Tuning the volume per atom of ScN (rock salt) by strain along [110] under uniaxial stress

At which strain along [110] under uniaxial stress does the volume per atom of ScN (rock salt) come to 10.963 Å³, within 0.010 Å³? I settle this with PBEsol calculations in GPAW 26.7.0. The set of settings I can compute is fixed to -3.6, -2.4, -1.2 and 0 %, and no other setting can be checked.

At -1.2 %, the first calculation yields 11.040 Å³. So far the value is too high. It is known that stretching a crystal usually gives it more volume. I therefore choose -2.4 % as the next setting and obtain 10.957 Å³.

The result lies within the tolerance. I end the search after two runs. Interpolated between the runs, the value of exactly 10.963 Å³ lies at about -2.31 %.